We look for the pressure that gives GaAs (zinc blende) a density of 5.29 g/cm³, within 0.01 g/cm³. Each run is a PBEsol calculation in GPAW. Runs were possible at a fixed set of settings only. These were 0, 1, 2 and 3 GPa.

The first run is at 0 GPa. It gives 5.22 g/cm³.

The current value is too low. Here the physics helps, since pressure raises the density. The next setting is therefore 1 GPa. It gives 5.29 g/cm³. The value is within the tolerance. No further runs are needed.